Calculations with r2SCAN+SOC in the unnamed plane-wave code are used to search 15 crystals of two elements for a band gap of 2.6 eV, within 0.2 eV. One candidate is calculated at a time. Each candidate is listed below together with its known mean atomic mass.

```
candidate	structure	mean atomic mass (u)
Rb2S	antifluorite	68
W2B	I4/mcm	126
ZrO2	C2/m	41
CoSb3	skutterudite	106
K2Se	antifluorite	52
LiI	rock salt	67
InP	wurtzite	73
GaP	zinc blende	50
InI	Cmcm	121
LaBr3	P6_3/m	95
TeO2	P4_12_12	53
Ta3N5	Cmcm	77
WS2	P6_3/mmc	83
TaS2	P6_3/mmc	82
InN	zinc blende	64
```

Within crystals of two elements, earlier results show a smaller band gap for most of those with a higher mean atomic mass. This serves as a guide in choosing among the candidates.

Starting with TaS2, the calculation yields a band gap of 0.0 eV. To raise the result, the next crystal has a lower mean atomic mass: ZrO2, at 41 u. Its calculation gives 5.0 eV. A linear estimate from the last two results places the target near a mean atomic mass of 61 u. The closest remaining candidate is InN, at 64 u. Its result is 0.0 eV. From a straight line through the previous two results, the target should lie at a mean atomic mass of about 52 u. The nearest remaining crystal, K2Se at 52 u, gives 2.5 eV. The crystal sought has thus been found after four runs.